The volume per atom of TaW2MoS8 (Pmm2) as a function of strain along [100] under uniaxial stress

Using VASP with PBE+D3(BJ), we search for the strain along [100] under uniaxial stress giving TaW2MoS8 (Pmm2) a volume per atom of 17.75 Å³, within 0.01 Å³. Runs can only be done at 0, +0.8, +1.6 and +2.4 %.

At 0 %, the first result is 17.65 Å³. It is known that stretching a crystal usually gives it more volume. As the current value is too low, the search moves to +1.6 % and obtains 17.84 Å³. Linearly, the last two runs point to about +0.84 %. Running at +0.8 %, the nearest available, yields 17.75 Å³. That is close enough to the target of 17.75 Å³, and the search stops here.